Search among 13 crystals of space group Pmm2 for a mean nearest-neighbour distance of 2.6413 Å, tolerance 0.0300 Å. Method: PET-OMat-S in UPET, one candidate per run.

Candidates and their known mean atomic mass:

```
candidate	mean atomic mass (u)
NbW3C2N2	87.1
NiCu3	62.3
AlGaTeS2	57.7
K2InTlSe2O2	73.4
Ti2NbVSi4	44.0
ZrHf2MoO8	56.0
MgTi2PbO6	42.3
Al8Co3Cu3Rh2	49.3
Pt2Ir2WMo3	155.8
NiCuAgSn	87.2
MgBeCd2Se4	71.8
NbVN2	43.0
Ba2VAlO6	44.9
```

In earlier results for crystals of space group Pmm2, mean atomic mass and mean nearest-neighbour distance mostly rise together. A higher mean atomic mass points to a larger mean nearest-neighbour distance. The next candidate is picked on that basis.

Ba2VAlO6 is calculated first and gives 2.0497 Å.

Too low. We choose Pt2Ir2WMo3, with a higher mean atomic mass of 155.8 u. It gives 2.7451 Å.

Too high. We choose NbW3C2N2, with a lower mean atomic mass of 87.1 u. It gives 2.1899 Å.

Too low. Next is a crystal with a higher mean atomic mass: NiCuAgSn, at 87.2 u. It gives 2.6759 Å.

Search closed. Based on the results so far and the search rule, the target crystal should have a mean atomic mass between 87.1 u and 87.2 u. No untried candidate falls in that range. The closest result was that of NiCuAgSn, at 2.6759 Å.